The aim here is to find the pressure for which Ge6Te2Se3S (C2/m) has a lattice parameter a of 17.5926 Å, to within 0.0300 Å. Calculations were carried out with UPET at the PET-OMat-S level. Runs are available at 0, 1.5, 3 and 4.5 GPa and at no other settings.

The first run, at 0 GPa, gives 17.8642 Å. Given that pressure usually shortens the lattice parameters, and that the value found so far is too high, the search continues at 3 GPa. The result there is 17.4606 Å.

A linear estimate based on the last two points places the target near 2.0 GPa. We therefore ran at 1.5 GPa, the closest setting available, and obtained 17.6073 Å. With the target of 17.5926 Å now matched within the tolerance, the search ends after three runs.